## Choice of biaxial strain in the (0001) plane for a required volume per atom in SiO2 (P6_222)

This memo tracks a search on SiO2 (P6_222). The biaxial strain in the (0001) plane is varied until the volume per atom is 14.14 Å³ within 0.02 Å³. All runs use PBEsol in Quantum ESPRESSO. Runs are possible at 0, +1, +2 and +3 % only.

Run 1 at 0 % gives 13.83 Å³.

It is known that stretching a crystal usually gives it more volume. The value is too low, so +1 % is the next setting. It gives 13.94 Å³.

The last two points, joined by a straight line, hit the target near +2.8 %. Next run: +3 %. Result: 14.13 Å³.

That meets the target of 14.14 Å³ within the tolerance. No further runs are needed.

The runs above are summarized in the table below, oldest first.

```
strain (%),volume per atom (Å³)
0,13.83
1,13.94
3,14.13
```